**A search over the share of Ca replaced by Sr for the entropy at 298 K of CaS (rock salt)**

The aim of this search is to find the share of Ca replaced by Sr at which the entropy at 298 K of CaS (rock salt) reaches 31.6 J/(K·mol of atoms), within 0.3 J/(K·mol of atoms). The question is answered with PBEsol calculations in VASP. Runs can be carried out only at 0, 25, 50, 75 and 100 %, so the answer has to be found among these settings.

The search begins at 75 %, where the result is 32.8 J/(K·mol of atoms).

With the value above the target and only one run available, it is not clear in which direction to proceed, so the setting is tried at 100 % as well. This gives 33.9 J/(K·mol of atoms).

By a linear estimate from the two most recent runs, the target lies at about 48 %. The calculation at the nearest available setting, 50 %, gives 31.5 J/(K·mol of atoms).

This is close enough to the target to end the search, which took three runs in total.